This page records a search among 11 crystals of three elements for a band gap of 4.3 eV, within 0.2 eV. Each candidate is calculated in turn with RPBE in SIESTA.

Known values of mean atomic mass for all candidates are given in the following table.

```
candidate             mean atomic mass (u)
Al3PN2 (P3m1)                        23.32
SrZrO3 (I4/mcm)                      45.37
YNiSb (half-Heusler)                 89.79
AlBN2 (P3m1)                         16.45
ZrSiO4 (I4_1/amd)                    30.55
SiGe2Pb (Cm)                         95.14
TiAlRu2 (Heusler)                    69.25
WSnO5 (Pm)                           54.65
Pd3Sb2Se2 (C2/m)                    102.96
HfNbCl6 (Fm-3m)                      60.51
ZrSiO4 (P321)                        30.55
```

For crystals of three elements, earlier results indicate that the band gap is mostly smaller when the mean atomic mass is higher. This trend was applied when selecting candidates.

For Pd3Sb2Se2, the first candidate, a band gap of 0.0 eV is calculated.

With the result below the target, ZrSiO4 (I4_1/amd) is calculated next, as its mean atomic mass of 30.55 u is lower. This yields 4.4 eV.

With this, the sought crystal is found, and no further candidates were calculated.